**Selecting crystals that contain indium by their band gap**

The aim was to find which of 11 crystals that contain indium has a band gap of 2.66 eV, within 0.10 eV. Candidates were calculated one after another using PBE+U in GPAW. The crystal structures had been relaxed beforehand with a different method, PBE.

The mean atomic mass of each candidate is already known and is listed below.

```json
[
  {"candidate": "InAuO", "structure": "Cmme", "mean atomic mass (u)": 109},
  {"candidate": "InCuO2", "structure": "Pna2_1", "mean atomic mass (u)": 53},
  {"candidate": "InCuO2", "structure": "P6_3/mmc", "mean atomic mass (u)": 53},
  {"candidate": "ScInCu2O4", "structure": "P2/m", "mean atomic mass (u)": 44},
  {"candidate": "InCu3O2", "structure": "R-3m", "mean atomic mass (u)": 56},
  {"candidate": "InCuO2", "structure": "P4mm", "mean atomic mass (u)": 53},
  {"candidate": "Na2CrInO4", "structure": "C2/m", "mean atomic mass (u)": 35},
  {"candidate": "AlInCu2O4", "structure": "P-3m1", "mean atomic mass (u)": 42},
  {"candidate": "InCuF4", "structure": "Cmmm", "mean atomic mass (u)": 42},
  {"candidate": "InBO3", "structure": "R-3c", "mean atomic mass (u)": 35},
  {"candidate": "InCuO", "structure": "Cmme", "mean atomic mass (u)": 65}
]
```

In earlier results for crystals that contain indium, crystals whose mean atomic mass is higher mostly have a smaller band gap. We rely on this trend when selecting candidates.

We started with AlInCu2O4, which gave 0.78 eV. The last result fell short of the target. We therefore moved to a lower mean atomic mass and calculated Na2CrInO4 (35 u), obtaining 2.67 eV. It is therefore the crystal that was looked for. The search required two runs.